For Cs2HgS2 (Pbam), we look for the biaxial strain in the (010) plane that gives a density of 4.900 g/cm³ within 0.010 g/cm³. The density is calculated with PBEsol, using VASP 6.6.1. For this question, the set of allowed settings is fixed: -2.4, -1.2, 0, +1.2 and +2.4 %.

Starting at -1.2 %, the calculation gives 4.932 g/cm³. The next run uses +1.2 % and gives 4.809 g/cm³. This choice follows from two facts: the value so far is too high, and stretching a crystal usually lowers its density. We know the target lies between the results for -1.2 % and +1.2 %, so we run at 0 % in between. It gives 4.872 g/cm³. Here the search stops without success. The closest result is 4.872 g/cm³, from 0 %. It is one of two neighbouring settings, -1.2 % and 0 %, whose results lie on either side of the target of 4.900 g/cm³. Neither is within the tolerance. A straight line between these two results meets the target at about -0.6 %.